Finding the share of La replaced by Y at which LaCl3 (P6_3/m) reaches a target mean nearest-neighbour distance

At which share of La replaced by Y does the mean nearest-neighbour distance of LaCl3 (P6_3/m) come to 2.9629 Å, within 0.0100 Å? This was determined from MACE-MPA-0 calculations in MACE. Only the settings 0, 25, 50, 75 and 100 % are accessible in the present set of runs.

Our initial setting of 100 % gives 2.7031 Å. 50 % was tried next, because the first run, made at the end of the range of settings, gave a value that was too low and left candidates on one side only. It gave 2.8300 Å.

Because the previous step did not go far enough, the next run was at 25 %. It gives 2.9015 Å. At 0 %, the setting closest to the linear estimate of 4 %, the result is 2.9609 Å. The result agrees with the target of 2.9629 Å within the tolerance, so the search stopped here.

For completeness, the table below gives every run described above in chronological order.

<table>
<tr><th>share replaced (%)</th><th>mean nearest-neighbour distance (Å)</th></tr>
<tr><td>100</td><td>2.7031</td></tr>
<tr><td>50</td><td>2.8300</td></tr>
<tr><td>25</td><td>2.9015</td></tr>
<tr><td>0</td><td>2.9609</td></tr>
</table>